### Finding the right biaxial strain in the (010) plane for a chosen volume per atom in NiPdGe2 (P2_1/m)

The question here is which biaxial strain in the (010) plane brings the volume per atom of NiPdGe2 (P2_1/m) to 14.21 Å³, within 0.02 Å³. We answer it with PBEsol calculations in Quantum ESPRESSO 7.5. Runs are possible at -3, -1.5, 0, +1.5 and +3 %, and at no other settings.

At 0 %, the first calculation comes out at 14.49 Å³. The value so far is too high. Since stretching a crystal usually gives it more volume, the next setting to try is -1.5 %, which gives 14.36 Å³. On a straight line through the last two points, the target sits at about -3.2 %. The closest setting available is -3 %, with a result of 14.22 Å³. That is within the tolerance, so the search ends here after three runs.